The task is to find the biaxial strain in the (100) plane at which Si3Ge (P-4m2) has a volume per atom of 20.855 Å³, within 0.050 Å³. The calculations use PBE in CP2K 2026.2. Runs are possible only at -1, 0, +1 and +2 %.

The search starts at 0 %. The result is 21.197 Å³.

So far the value is too high. It is known that stretching a crystal usually gives it more volume. This points to -1 % as the next setting. The result is 20.870 Å³. This matches the target of 20.855 Å³ within the tolerance. The search stops here.